For RbYS2 (R-3m), we seek the biaxial strain in the (0001) plane that yields a band gap of 2.095 eV to within 0.008 eV, by means of PBEsol calculations in VASP. No settings other than -0.8, 0, +0.8 and +1.6 % were included in the calculations.

A first run is performed at +0.8 % and gives 2.205 eV. With the result too high and only one point available, the trend cannot be inferred, so we also calculate at 0 %, obtaining 2.152 eV. A linear estimate from the two latest runs gives approximately -0.86 %. Running at the nearest available setting, -0.8 %, yields 2.094 eV. This value meets the target within the tolerance, and no further calculations are required.